To pin down the biaxial strain in the (0001) plane at which TaWMoS6 (P3m1) had a volume per atom of 18.044 Å³, within 0.040 Å³, a series of r2SCAN+D3(BJ) runs was made in VASP. Only a fixed set of settings was available for the simulations: -1.5, -0.75, 0, +0.75 and +1.5 %.

Starting at +0.75 %, the calculation returned 18.474 Å³.

The value so far was too high. Since stretching a crystal usually gives it more volume, the next run used 0 %, which gave 18.278 Å³.

A linear estimate from the last two runs put the target near −0.90 %, so the run was made at −0.75 %, the closest setting available. It gave 18.043 Å³.

This matched 18.044 Å³ closely enough, and the search was complete.